Problem: find the pressure for which the lattice parameter c of Sr2HfTiO6 (P4/mmm) is 7.8331 Å, within 0.0070 Å. Method: calculations with PBEsol, carried out in VASP 6.6.1. We are restricted to runs at 0, 2.5, 5 and 10 GPa.

The first run, at 0 GPa, gives 7.9619 Å. It is known that pressure usually shortens the lattice parameters. Since the value so far is too high, this points the search toward 2.5 GPa, and that setting gives 7.9263 Å. From a straight line through the two latest points, the target should be near 9.0 GPa. At 10 GPa, the nearest possible setting, we get 7.8310 Å. This meets the target of 7.8331 Å within the tolerance, and the search ends.